Finding the biaxial strain in the (100) plane that gives Co5Ru (Amm2) a chosen volume per atom

Using SevenNet-l3i5 in SevenNet 0.13.0, we look for the biaxial strain in the (100) plane that brings the volume per atom of Co5Ru (Amm2) to 11.9 Å³, within 0.1 Å³. The set of allowed settings is limited to -3, -1.5, 0, +1.5 and +3 %.

We start at 0 %. This gives 11.5 Å³. We know that stretching a crystal usually gives it more volume. With the current value too low, this points to +3 % as the next setting, which gives 12.0 Å³. Since this is close enough to 11.9 Å³, the search is complete.